**Selecting from crystals of space group P4mm by mean nearest-neighbour distance**

Calculations with SevenNet-l3i5 in SevenNet, done for one candidate at a time, are used to find which of 11 crystals of space group P4mm has a mean nearest-neighbour distance of 2.125 Å, within 0.030 Å. Below, each candidate appears with its known mean atomic mass.

| candidate | mean atomic mass (u) |
|---|---|
| HfTiRu2O8 | 46.4 |
| Sr2Li2SeSF2 | 42.3 |
| Ba3ZrTi2S9 | 59.2 |
| MnCoNi3Pt3 | 109.4 |
| TaNb2SbO10 | 46.3 |
| NaNbBi2O6 | 63.0 |
| MnFeNi9Pt | 69.5 |
| BaCa2AsP | 64.7 |
| Mn3Co3Sn2 | 72.4 |
| MoTeO6 | 39.9 |
| Ti3NbCN3 | 36.3 |

For crystals of space group P4mm, earlier results point to a trend: a higher mean atomic mass mostly comes with a larger mean nearest-neighbour distance. The choice of candidates follows it.

The first candidate is BaCa2AsP, with a mean nearest-neighbour distance of 2.873 Å. Since the result is too high, the next candidate has a lower mean atomic mass. MoTeO6, with 39.9 u, gives 1.880 Å. A straight line through the last two results puts the target at a mean atomic mass of about 46.0 u. Of the candidates left, TaNb2SbO10 comes nearest (46.3 u), and it gives 1.921 Å. With the value below the target, Ba3ZrTi2S9 is tried next for its higher mean atomic mass of 59.2 u. The result is 2.623 Å. According to a straight line through the last two results, the target corresponds to a mean atomic mass near 50.0 u. HfTiRu2O8, whose mean atomic mass of 46.4 u is closest among those left, yields 2.119 Å. That is close enough to 2.125 Å, so the search stops after five runs.